Which biaxial strain in the (10-10) plane brings AlGaSbP (R3m) to the wanted minimum optical phonon frequency?

We look for the biaxial strain in the (10-10) plane at which the minimum optical phonon frequency of AlGaSbP (R3m) reaches 51.58 cm⁻¹, within 1.00 cm⁻¹, and answer this with PBEsol calculations in VASP 6.6.1. At present the workflow accepts just the settings -3, -1.5, 0, +1.5 and +3 %.

Our first run uses −1.5 % and returns 57.75 cm⁻¹.
We are above the target, but one result cannot show the direction. A second run at 0 % gives 66.22 cm⁻¹.
The last two runs define a straight line that meets the target at roughly −2.6 %. We take −3 %, the nearest available setting, and obtain 51.00 cm⁻¹.
The value is close enough to 51.58 cm⁻¹, so no further runs follow.